Target for K3Nb3B2O12 (P31m): a volume per atom of 13.405 Å³, within 0.020 Å³. I change the biaxial strain in the (0001) plane and calculate each setting with PBEsol in VASP. I can only run the calculations at 0, +0.8, +1.6 and +2.4 %.

First setting tried: 0 %. Result: 13.168 Å³. Result is too low. From physics, stretching a crystal usually gives it more volume. Next I ran +0.8 %, and it gave 13.279 Å³. The last two runs, joined by a straight line, point to about +1.71 %. The closest I can take is +1.6 %, which gives 13.409 Å³. That matches 13.405 Å³ within tolerance. Done.